Which of 9 crystals of space group P3m1 has a density of 3.71 g/cm³, within 0.20 g/cm³? We calculate the density with r2SCAN in VASP, one candidate at a time.

The following table lists the mean atomic mass of each candidate, which is known beforehand.

```
candidate  mean atomic mass (u)
AlGaBP3                    33.4
Ti2NbSiC4                  33.1
Al3As2P                    43.6
Hg4TeSeS2                 134.1
Al6SbAs5                   54.9
Si3GeO8                    23.7
Si5Ge2C3                   32.2
MgHg2O3                    78.9
TaSi2B                     62.0
```

Earlier calculations on crystals of space group P3m1 reveal a trend: the crystals with a higher mean atomic mass mostly show a higher density as well. The search follows this trend. A first calculation, for Hg4TeSeS2, returns 7.60 g/cm³. The value lies above the target. We therefore choose MgHg2O3, with a lower mean atomic mass of 78.9 u, and obtain 8.50 g/cm³. Against the rule of thumb, the result for MgHg2O3 moves away from the target. The mean atomic mass is thus only part of the picture, and we go on. Since the result exceeds the target, the next candidate has a lower mean atomic mass. We take Si5Ge2C3 (32.2 u) and find 3.82 g/cm³. The result meets the target of 3.71 g/cm³, so this crystal is the one sought.